Which biaxial strain in the (001) plane gives MgZnHgTe3 (Imm2) the wanted mean nearest-neighbour distance

To find the biaxial strain in the (001) plane that gives MgZnHgTe3 (Imm2) a mean nearest-neighbour distance of 2.7292 Å within 0.0010 Å, I ran r2SCAN calculations in VASP. The available settings for runs are -2, -1, 0, +1 and +2 %, and no others.

The first setting is 0 %. The result is 2.7361 Å. The value so far is too high. Since stretching a crystal usually moves its atoms apart, the next run was -2 %, which gave 2.7222 Å.

The last two runs give a linear estimate of about -1.0 %. The next run is at -1 %, the nearest setting, and gives 2.7291 Å. -1 % gives 2.7291 Å, which meets the target. The search took three runs.